Which of 11 films that contain gallium has an ionisation energy of 7.468 eV, within 0.090 eV? I calculate the ionisation energy with PW91 in GPAW, one candidate at a time. I took the structures from an earlier relaxation with PBE.

I list below the known band gap of the candidates, as obtained in earlier calculations.

```
candidate           crystal structure                     film  band gap (eV)
Ga2Ge2O7(001)                    C2/c                   13.9 Å          2.696
Ga2PN(11-20)                     P3m1                    3.6 Å          2.293
Al4Ga6Sb5P5(11-20)                  –    9 Å, P at the surface          0.535
Ga5InAs3P3(10-10)                P31m                   12.0 Å          1.273
Al2GaSbAs2(010)                     –  12 Å, Sb at the surface          0.602
Ga2O3(0001)                      R-3c                    9.1 Å          2.656
AlGaAsN(11-20)                    R3m                    3.5 Å          2.160
AgGaS2(110)                     I-42d                    8.2 Å          1.614
Al2GaAs3(010)                       –  12 Å, As at the surface          1.089
AlGa2Sb2As(010)                     –   9 Å, As at the surface          0.768
GaInSb2(11-20)                    R3m                   11.4 Å          0.458
```

For films that contain gallium, earlier results link a larger band gap to a higher ionisation energy in most cases. I pick candidates with this in mind. I start with Ga2PN(11-20), which gives 5.394 eV. The result is below the target. Next is Ga2Ge2O7(001), with a larger band gap of 2.696 eV, which gives 7.416 eV. The result lies within the tolerance, so this crystal is the one sought.